### Maximum zone-centre phonon frequency without LO shift of Hg2TeSe (R3m) as a function of pressure

PBE+D3 calculations with CP2K locate the pressure giving Hg2TeSe (R3m) a maximum zone-centre phonon frequency without LO shift of 184.10 cm⁻¹ (tolerance 3.00 cm⁻¹). The accessible settings are restricted to 0, 1.5, 3 and 6 GPa.

Starting at 0 GPa gives 160.78 cm⁻¹. Since the first run used an end setting and fell short, the remaining candidates lie on one side only. The next run, at 1.5 GPa, gives 169.87 cm⁻¹. Linear estimation puts the target at about 3.8 GPa. The nearest setting available is 3 GPa, giving 178.21 cm⁻¹. The last step did not go far enough. The next run, at 6 GPa, gives 192.50 cm⁻¹. Between the adjacent settings 3 GPa and 6 GPa, the result crosses the target of 184.10 cm⁻¹ without either falling within tolerance. 3 GPa is closest, with 178.21 cm⁻¹. Linear interpolation gives about 4.2 GPa.